A wanted elastic constant C12 among crystals of the CsCl type

Goal: an elastic constant C12 of 63 GPa, with a tolerance of 5 GPa. Candidates: 12 crystals of the CsCl type. Method: MACE-MPA-0 in MACE, one crystal per run. Candidates and their mean nearest-neighbour distance, from earlier calculations:

| candidate | mean nearest-neighbour distance (Å) |
|---|---|
| ScPd | 2.87 |
| InSb | 3.29 |
| FePt | 2.66 |
| NiSi | 2.44 |
| AlIn | 3.05 |
| CuAg | 2.70 |
| YAu | 3.13 |
| GdMn | 3.06 |
| LaMg | 3.43 |
| InAu | 3.02 |
| MnRh | 2.64 |
| ScAg | 2.98 |

For crystals of the CsCl type, a larger mean nearest-neighbour distance has mostly come with a lower elastic constant C12 in earlier results, and the choice uses this.

LaMg comes first, with an elastic constant C12 of 30 GPa.

Below target, so InSb is chosen for its smaller mean nearest-neighbour distance of 3.29 Å. It yields 48 GPa.

Linear estimate from the last two results: a mean nearest-neighbour distance near 3.17 Å. Of the remaining candidates, YAu, at 3.13 Å, comes nearest. Result: 61 GPa.

The search ends here, after three runs. This crystal is the one sought.